Which of these 11 crystals that contain boron comes to a formation energy of -0.5274 eV/atom, within 0.0400 eV/atom? Each is calculated in turn with r2SCAN+D3(BJ) using the unnamed code. Known from earlier work, the volume per atom of each candidate is shown below.

| candidate | volume per atom (Å³) |
|---|---|
| AlGa2BN4 (Pmm2) | 12.02 |
| GaB5PN5 (P3m1) | 10.05 |
| AuBS2 (I-42d) | 15.78 |
| AlB3AsN3 (Pmm2) | 11.92 |
| InB5PN5 (P3m1) | 10.55 |
| TaBO4 (I4_1/amd) | 8.79 |
| Sc3B5N8 (P3m1) | 10.03 |
| AlB3SbN3 (Pmm2) | 12.79 |
| AlB3N4 (Imm2) | 10.34 |
| AlB5PN5 (P3m1) | 9.99 |
| B6Sb5P (P31m) | 16.59 |

Previous work on crystals that contain boron shows that their volumes per atom and formation energies mostly increase together, which guides the selection.

The calculation for TaBO4, the first candidate, gives -2.9552 eV/atom. This is too low, so a crystal with a larger volume per atom is next: AuBS2, with 15.78 Å³. It gives -0.2017 eV/atom. Since the value exceeds the target, AlGa2BN4 follows, with a smaller volume per atom of 12.02 Å³. It yields -0.4153 eV/atom. Based on a straight line through the last two values, the target lies at a volume per atom of approximately 10.05 Å³. The closest candidate not yet calculated is GaB5PN5, at 10.05 Å³, and its result is -0.4506 eV/atom. This is too high, so a crystal with a smaller volume per atom is next: AlB5PN5, with 9.99 Å³. It gives -0.5586 eV/atom. This crystal is therefore the one sought, and the search ends after five runs.